We have 15 lithium interstitials in crystals that contain carbon, and we want the one whose defect formation energy comes to 1.1 eV, give or take 0.1 eV. Each candidate gets its own PET-OMat-S calculation in UPET 0.3.1. The table below lists the maximum shift of a host atom for each candidate, taken from earlier calculations.

```
candidate   crystal structure                             defect  max. shift of a host atom (Å)
Si4Ge2SnC3                R3m  Li interstitial, cell of 31 atoms                          0.137
Ta2Si3C5                  R3m  Li interstitial, cell of 41 atoms                          0.664
WSiC2                    P3m1  Li interstitial, cell of 33 atoms                          0.169
Al3InC3                 P-6m2  Li interstitial, cell of 29 atoms                          0.129
SiC                    P6_3mc  Li interstitial, cell of 33 atoms                          0.079
C                     diamond  Li interstitial, cell of 33 atoms                          0.085
TaMo2Si2C5               P3m1  Li interstitial, cell of 41 atoms                          0.649
TaSiC2                    R3m  Li interstitial, cell of 29 atoms                          0.608
Si2GeC                  P-4m2  Li interstitial, cell of 33 atoms                          0.093
Si4SnC5                   R3m  Li interstitial, cell of 31 atoms                          0.098
GeC               zinc blende  Li interstitial, cell of 55 atoms                          0.082
Si3GeC2                Cmc2_1  Li interstitial, cell of 25 atoms                          0.104
GeC3                    P-4m2  Li interstitial, cell of 33 atoms                          0.099
Si4GeSn2C5                 Pm  Li interstitial, cell of 25 atoms                          0.368
MgCO3                    R-3c  Li interstitial, cell of 41 atoms                          0.298
```

Earlier results give a useful rule for lithium interstitials in crystals that contain carbon: where the maximum shift of a host atom is larger, the defect formation energy is mostly lower. We let this guide the choice.

1. First up is the Li interstitial in MgCO3, with a defect formation energy of 0.5 eV.
2. With the value below the target, the Li interstitial in WSiC2 is tried next for its smaller maximum shift of a host atom of 0.169 Å. The result is 0.7 eV.
3. As the result falls short of the target, the Li interstitial in Si4SnC5, with a smaller maximum shift of a host atom of 0.098 Å, is calculated next and gives 1.3 eV.
4. A straight line through the two latest results crosses the target at a maximum shift of a host atom of about 0.122 Å. So we pick the Li interstitial in Al3InC3, with 0.129 Å, and get -0.6 eV.
5. This is below the target. The next crystal is the Li interstitial in GeC3, whose maximum shift of a host atom of 0.099 Å is smaller. It gives 2.2 eV.
6. The result exceeds the target, so a larger maximum shift of a host atom is needed. The Li interstitial in Si3GeC2 has 0.104 Å and gives 1.2 eV.

That settles it: this is the crystal we were looking for, found after six runs.